This part of the report searches 10 crystals of four elements for one with a formation energy of -0.678 eV/atom, within 0.080 eV/atom, and the formation energy of each candidate is calculated in turn with PBEsol in VASP 6.6.1. The following table summarises the mean nearest-neighbour distance of each candidate as known from earlier calculations.

```
candidate    structure  mean nearest-neighbour distance (Å)
CsRbMgSe2        P-4m2                                 3.01
NiAuPdSb          P3m1                                 2.59
ScNbFe2Mo2        Imm2                                 2.60
ScBiSO2           Cmcm                                 2.30
ScCdPS             R3m                                 2.48
Ba2HgTeO6        Fm-3m                                 2.19
La4Zr2SiO12        R-3                                 2.03
MnMoAsP           P3m1                                 2.36
NiPt7Si5Ge3         Pm                                 2.41
AuSn2PO6          Pmm2                                 1.96
```

Previous results for crystals of four elements reveal a tendency for a larger mean nearest-neighbour distance to accompany a higher formation energy, and the candidates were chosen with this in mind. I started with Ba2HgTeO6, and its formation energy comes out as -1.814 eV/atom. The result is too low, which points to a larger mean nearest-neighbour distance. The next candidate is therefore NiAuPdSb, with a mean nearest-neighbour distance of 2.59 Å, and it gives 0.074 eV/atom. According to a straight line through the last two results, a mean nearest-neighbour distance of about 2.43 Å should meet the target. The closest of the remaining crystals is NiPt7Si5Ge3, with 2.41 Å, which gives -0.627 eV/atom. This is close enough to the target of -0.678 eV/atom, so this crystal is the one that was sought, found after three runs.